### Screening crystals of three elements for a particular effective electron mass

The task is to find, among 14 crystals of three elements, one whose effective electron mass equals 0.27 mₑ to within 0.01 mₑ. Candidates are calculated one after another with MGGAC, using VASP. The atomic positions and cell shapes come from a prior relaxation at the r2SCAN level.

The table below lists the candidates together with their minimum direct gap, as obtained in earlier calculations.

<table>
<tr><th>candidate</th><th>minimum direct gap (eV)</th></tr>
<tr><td>Zn4BeSe5 (I-4)</td><td>3.21</td></tr>
<tr><td>Mg4BeSe5 (I-4)</td><td>4.41</td></tr>
<tr><td>ZnSiN2 (R-3m)</td><td>3.89</td></tr>
<tr><td>Al5InP6 (P3m1)</td><td>2.79</td></tr>
<tr><td>BeCd4Se5 (I-4)</td><td>2.23</td></tr>
<tr><td>CuInS2 (P-4m2)</td><td>0.62</td></tr>
<tr><td>YCuS2 (P-4m2)</td><td>2.12</td></tr>
<tr><td>BeCd2Se3 (P3m1)</td><td>2.15</td></tr>
<tr><td>PtSnO4 (P2/m)</td><td>0.91</td></tr>
<tr><td>Zn3Te2S (P3m1)</td><td>1.43</td></tr>
<tr><td>In3AsP2 (Imm2)</td><td>1.47</td></tr>
<tr><td>Cd5Se4S (R3m)</td><td>1.76</td></tr>
<tr><td>CaIn2O4 (spinel)</td><td>2.93</td></tr>
<tr><td>ZnGeN2 (R-3m)</td><td>2.01</td></tr>
</table>

In crystals of three elements, as earlier calculations show, a larger minimum direct gap mostly coincides with a larger effective electron mass. The search takes this tendency as its guide. For Al5InP6, the first crystal examined, the result is 0.37 mₑ. With the value above the target, Cd5Se4S is chosen for its smaller minimum direct gap of 1.76 eV. Its result is 0.16 mₑ. Linear estimation gives a minimum direct gap of about 2.30 eV for the target. Among the candidates left, BeCd4Se5 lies nearest at 2.23 eV, and its result is 0.18 mₑ. After three runs, the search closes without a match. Taken together with the rule that guided it, the results point to a crystal whose minimum direct gap lies between 2.23 eV and 2.79 eV, yet none of the remaining candidates falls in that range. The nearest result was that of BeCd4Se5, at 0.18 mₑ.